Which of 11 crystals of space group Pmc2_1 has a mean nearest-neighbour distance of 2.09 Å, to within 0.02 Å? We calculate the mean nearest-neighbour distance for one candidate at a time, using PBE in VASP.

The table below lists the mean atomic mass of each candidate, which is already known.

\begin{tabular}{lr}
\hline
candidate & mean atomic mass (u) \\
\hline
TaNbAu2S6 & 86 \\
Al2SbAs & 63 \\
MnRuP2 & 54 \\
InAlN2 & 42 \\
ZrNbO4 & 41 \\
Pt2MoSi3 & 95 \\
In2PN & 69 \\
CoPtGe2 & 100 \\
PdRuSi2 & 66 \\
ScNbO4 & 34 \\
BiSbSe3 & 114 \\
\hline
\end{tabular}

Earlier results for crystals of space group Pmc2_1 show that those with a higher mean atomic mass mostly have a larger mean nearest-neighbour distance. We use this to guide our choice.

First, CoPtGe2: the calculation gives 2.40 Å.

We are above the target, so we go to PdRuSi2, whose mean atomic mass is lower at 66 u. This gives 2.43 Å.

This time the rule of thumb fails: PdRuSi2 is further from the target than before. So mean atomic mass is not all that counts, and we keep going. Since the value is too high, we look for a lower mean atomic mass. ZrNbO4 has 41 u, and its result is 2.09 Å.

This is within the tolerance, so this crystal is the one we were looking for.